# Screening crystals of space group Pmm2 for a specified density

The question is which of 13 crystals of space group Pmm2 reaches a density of 3.57 g/cm³ to within 0.20 g/cm³. Candidates are calculated one after another with LDA in CP2K 2026.2. Below is the known mean atomic mass of every candidate.

| candidate | mean atomic mass (u) |
|---|---|
| Al4As2PN | 38 |
| Si4GeC3 | 28 |
| InBSbAs | 81 |
| Ga6AsP5 | 54 |
| Ga4As2PN | 59 |
| Cu2AgSn | 88 |
| AlGa5Sb5As | 88 |
| In4SbAs2P | 95 |
| Al2GaInP4 | 45 |
| Ga4As3P | 67 |
| TiAlCu6 | 57 |
| Cd4TeS3 | 84 |
| Ge5Sn3 | 90 |

Within crystals of space group Pmm2, the mean atomic mass and the density have so far tended to rise together, those with a higher mean atomic mass mostly having a higher density. This informs the selection.

First to be calculated is InBSbAs, with 6.05 g/cm³.

Since the value lies above the target, Ga6AsP5 is chosen for its lower mean atomic mass of 54 u. Its result is 4.46 g/cm³.

A straight line through the last two results puts the target at a mean atomic mass of about 39 u. Of the remaining candidates, Al4As2PN (38 u) comes nearest, and it gives 3.15 g/cm³.

Joining the two latest results by a straight line places the target near a mean atomic mass of 43 u. Al2GaInP4, with 45 u, is the nearest remaining candidate and yields 3.58 g/cm³.

This is the crystal that was sought, and the search ends.